## Selection of a crystal with a required effective hole mass from crystals that contain niobium

The aim is to identify, among 12 crystals that contain niobium, one whose effective hole mass equals 2.495 mₑ within 0.070 mₑ. Each candidate is calculated separately in VASP 6.6.1 using PBEsol.

The table below shows the band gap of each candidate, as obtained in earlier calculations.

```json
[
  {"candidate": "Li2NbSbO6", "structure": "Amm2", "band gap (eV)": 1.468},
  {"candidate": "BaSr2Nb2O8", "structure": "R3m", "band gap (eV)": 4.274},
  {"candidate": "Ba3TaNbO8", "structure": "R3m", "band gap (eV)": 4.455},
  {"candidate": "Ta4Nb2O15", "structure": "Cm", "band gap (eV)": 2.780},
  {"candidate": "Li3NbTe4", "structure": "P-43m", "band gap (eV)": 1.423},
  {"candidate": "SrLi2TaNbO7", "structure": "P4/mmm", "band gap (eV)": 1.579},
  {"candidate": "Nb2O5", "structure": "Pmm2", "band gap (eV)": 1.365},
  {"candidate": "Ta3NbN4O4", "structure": "Cm", "band gap (eV)": 2.004},
  {"candidate": "Sr3ScNbO7", "structure": "I4mm", "band gap (eV)": 0.438},
  {"candidate": "NaNbS2", "structure": "P6_3/mmc", "band gap (eV)": 0.592},
  {"candidate": "Lu2TaNbO8", "structure": "Immm", "band gap (eV)": 2.358},
  {"candidate": "Li4LaNbN4", "structure": "P2/m", "band gap (eV)": 0.934}
]
```

In earlier results for crystals that contain niobium, those with a larger band gap have, for the most part, a larger effective hole mass. The selection of candidates takes this into account.

The search begins with Li3NbTe4, for which the calculated effective hole mass is 1.099 mₑ.

With the value too low, BaSr2Nb2O8 is chosen next for its larger band gap of 4.274 eV. The calculation returns 2.512 mₑ.

This lies within the tolerance around the target of 2.495 mₑ, so this crystal is the one sought. The search required two runs.